Among 12 crystals that contain tin, a crystal with a band gap of 1.3 eV, within 0.2 eV, is sought. Each candidate is calculated in turn with mBJ using VASP. Prior to these calculations, the structures were relaxed with PBEsol.

The mean atomic mass of each candidate is already known and is listed below.

| candidate | structure | mean atomic mass (u) |
|---|---|---|
| Zr3SnO8 | Amm2 | 43.4 |
| Cd2Sn2SeS3 | Cm | 79.7 |
| SnPbSeS | R3m | 109.2 |
| Mg2SiSnN4 | I-4 | 31.4 |
| CdCo2SnO6 | R3 | 44.5 |
| Sr2SnS4 | Ama2 | 60.3 |
| CsRbSn2I6 | P4/mmm | 121.7 |
| Co2WSnO7 | Cm | 48.4 |
| ZnSnS2 | Pm | 62.1 |
| Si2GeSnO8 | Immm | 31.3 |
| Si2GeSnO8 | P-1 | 31.3 |
| HfSi2SnO8 | Imm2 | 40.1 |

Earlier results for crystals that contain tin show that a higher mean atomic mass mostly comes with a smaller band gap. This trend guides the choice of candidates. The first candidate is CsRbSn2I6, with a calculated band gap of 0.5 eV. This is below the target, so the next candidate has a lower mean atomic mass: SnPbSeS, with a mean atomic mass of 109.2 u. It gives 0.2 eV. The result of SnPbSeS did not follow the working rule and moved away from the target. Other factors besides the mean atomic mass are involved, and further candidates are calculated. With the result too low, the search turns to a lower mean atomic mass. Cd2Sn2SeS3, with 79.7 u, gives 0.8 eV. A linear estimate based on the last two results points to a mean atomic mass of about 55.1 u, and Sr2SnS4, the nearest remaining candidate at 60.3 u, yields 3.5 eV. Since the value exceeds the target, a crystal with a higher mean atomic mass is chosen next. This is ZnSnS2, at 62.1 u, which gives 1.2 eV. The result agrees with the target of 1.3 eV within the tolerance. The search ends with this crystal.